Crystals of three elements screened for maximum zone-centre phonon frequency without LO shift

Among 12 crystals of three elements, the target is a maximum zone-centre phonon frequency without LO shift of 590 cm⁻¹ to within 20 cm⁻¹. Calculations use PET-OMat-S in UPET and treat one candidate at a time. The candidates and their bulk moduli, as obtained in earlier calculations, are as follows.

| candidate | structure | bulk modulus (GPa) |
|---|---|---|
| Al5As4P | R3m | 70.3 |
| CuPTe2 | R-3m | 68.1 |
| FeCo2Cu | P4/mmm | 173.8 |
| TaCoCu | Cmcm | 188.4 |
| Ti4SiN3 | P6_3/mmc | 220.5 |
| SrZn3Ga | I4mm | 45.7 |
| Ga3InSb4 | P3m1 | 40.6 |
| Pt3IrGe4 | Pm | 145.5 |
| Mn4GeTe5 | R-3m | 43.5 |
| Zr3Ta3In4 | Amm2 | 116.9 |
| Hf3Ti5N8 | P2/m | 253.1 |
| FeCoPt2 | Cmmm | 136.3 |

Earlier results show a trend for crystals of three elements. Those whose bulk modulus is higher mostly have a higher maximum zone-centre phonon frequency without LO shift, and this guides the selection.

First, Mn4GeTe5 is calculated. Its maximum zone-centre phonon frequency without LO shift is 171 cm⁻¹.

To bring the value up, Hf3Ti5N8 is chosen for its higher bulk modulus of 253.1 GPa. It yields 590 cm⁻¹.

This is the crystal the search was looking for.